For ZnCu2 (C2/m), the question is which thickness of a film with (100) faces gives a mean nearest-neighbour distance of 2.470 Å within 0.002 Å. Each run is a PET-MAD-S 1.6 calculation in UPET. The entries for this crystal cover 3.9, 7.9, 11.8 and 15.7 Å and no other settings.

The search begins at 11.8 Å with a result of 2.501 Å. Too high so far. A second run at 15.7 Å fixes the direction and gives 2.512 Å. Wrong direction: the next run is at 7.9 Å, on the other side, giving 2.470 Å. This satisfies the tolerance. No more settings are tried.